At which biaxial strain in the (001) plane does Ta2O5 (C2/m) have a density of 7.655 g/cm³? We accept a deviation of 0.006 g/cm³. The calculations use SevenNet-l3i5 in SevenNet. You can run the calculation at -1.5, -1, -0.5 and 0 %, but at no other setting.

The first run is at 0 %. It gives 7.622 g/cm³. With −0.5 % we get 7.659 g/cm³. We chose this setting because the last value was too low and stretching a crystal usually lowers its density. This is close enough to 7.655 g/cm³. We stop after two runs. An interpolation between the runs puts exactly 7.655 g/cm³ at about −0.446 %.